Which of 15 titanium vacancies has a defect formation energy of 4.39 eV, within 0.40 eV? To answer this, PBE calculations are run in the unnamed code on one candidate after another.

The following table collects the outward shift of the neighbours of every candidate, taken from earlier calculations.

```
candidate	crystal structure	defect	mean outward shift of neighbours (Å)
HfTiSi2	P2_1/m	Ti vacancy, cell of 31 atoms	-0.062
Ti3Ta3Cu2Ru4	P-3m1	Ti vacancy (8-fold site), cell of 35 atoms	0.023
NaTi2BiO6	R3	Ti vacancy (6-fold site), cell of 29 atoms	0.290
Ti	hcp	Ti vacancy, cell of 35 atoms	-0.014
TiNi	P2_1/m	Ti vacancy, −1.5% biaxial strain in the (010) plane, cell of 23 atoms	-0.037
Ti3TaSi4	Pmmm	Ti vacancy (site 1 of 3), cell of 31 atoms	-0.086
TiTaAlC	P6_3mc	Ti vacancy, cell of 31 atoms	0.069
TiCoSb	half-Heusler	Ti vacancy, cell of 23 atoms	0.023
Ti3WO8	Cmmm	Ti vacancy (site 1 of 2), cell of 23 atoms	0.165
TiNbSiGe	Cm	Ti vacancy, cell of 31 atoms	-0.064
Zr3TiN4	P4/mmm	Ti vacancy, +0.75% biaxial strain in the (001) plane, cell of 31 atoms	0.126
TiTeS	–	Ti vacancy, sheet, cell of 35 atoms	0.084
Ti4Mo4C5	Cm	Ti vacancy (site 1 of 3), cell of 25 atoms	-0.026
Ti4NiPt3Si8	Pm	Ti vacancy (next to 2 Pt and 6 Si), cell of 31 atoms	-0.208
La4Ti5Te3O24	P1	Ti vacancy (site 1 of 5), cell of 35 atoms	0.231
```

Among titanium vacancies, earlier results show that those with a larger outward shift of the neighbours mostly also have a higher defect formation energy. This trend guided the choice of candidates.

The search begins with the Ti vacancy in TiNbSiGe, for which the calculation gives 2.10 eV. The value falls short of the target, and the search therefore moves to a larger outward shift of the neighbours. For the Ti vacancy in Ti3Ta3Cu2Ru4, with an outward shift of the neighbours of 0.023 Å, the result is 2.38 eV. Since the result lies below the target, the next candidate should have a larger outward shift of the neighbours. This is the Ti vacancy in TiTeS, with 0.084 Å, and its calculation gives 3.74 eV. By a linear estimate from the last two runs, the target lies at an outward shift of the neighbours of about 0.113 Å. The calculation for the nearest remaining candidate, the Ti vacancy in Zr3TiN4 with 0.126 Å, gives 2.23 eV. For the Ti vacancy in Zr3TiN4, the value moved away from the target rather than towards it. The outward shift of the neighbours therefore does not determine the outcome on its own, and the search goes on. With the result too low, the Ti vacancy in La4Ti5Te3O24 is chosen next for its larger outward shift of the neighbours of 0.231 Å. It gives 11.14 eV. A straight line through the last two results puts the target at an outward shift of the neighbours of about 0.151 Å. Of the remaining candidates, the Ti vacancy in Ti3WO8 comes nearest, with 0.165 Å, and it gives 4.56 eV. At 4.56 eV, the Ti vacancy in Ti3WO8 falls within the tolerance, and it is taken as the answer. In all, six runs were needed.